The question for ZnBi2Te4 (single layer) is which biaxial strain in its plane gives an ionisation energy of 5.28 eV within 0.01 eV. Runs with revPBE in GPAW 26.7.0 settle it. We can run the calculation at 0, +1.2, +2.4 and +3.6 %, but not at any other setting.

We start at +1.2 % and obtain 5.13 eV. This is too low, and one run does not show which way to go. A second run at +3.6 % gives 5.28 eV. That meets the target of 5.28 eV within the tolerance. The search ends after two runs.